### Finding the biaxial strain in the (010) plane at which ZrHf3 (Pmm2) reaches a target Fermi velocity

Problem: for ZrHf3 (Pmm2), which biaxial strain in the (010) plane brings the Fermi velocity to 3.42 ×10⁵ m/s within 0.02 ×10⁵ m/s? Each trial is a WC calculation in FLEUR. Before these calculations, the crystal structures were relaxed with PBEsol. The search is restricted to -2.4, -1.2, 0, +1.2 and +2.4 %, since no other settings can be run.

Start at 0 %: the result is 3.25 ×10⁵ m/s. This is too low, and one run cannot show which way to go, so a second run is made at -2.4 %. It gives 3.01 ×10⁵ m/s.

By a straight line through the last two runs, the target lies at about +1.7 %. Running +1.2 %, the closest available, yields 3.35 ×10⁵ m/s. A linear estimate gives about +1.9 %. The nearest setting that can be run is +2.4 %. It gives 3.43 ×10⁵ m/s. This matches 3.42 ×10⁵ m/s within the tolerance, which ends the search.